The aim of this search is to find the pressure at which the lattice parameter c of H5C7 (P2_1) reaches 8.9721 Å, within 0.0200 Å. Each run is an optB88-vdW calculation in SIESTA 5.4.2. Runs are available only at the following settings: 0, 1.5, 3 and 6 GPa.

The starting point is 0 GPa, and the result there is 9.2525 Å. A result that is too high can be corrected with a known relation, namely that pressure usually shortens the lattice parameters. Following it, the search continues at 1.5 GPa, which gives 9.0828 Å. From the last two runs, a linear estimate puts the target at about 2.5 GPa. The run is made at 3 GPa, the nearest available setting, and gives 8.9816 Å. That is close enough to the target of 8.9721 Å, and the search stops after three runs.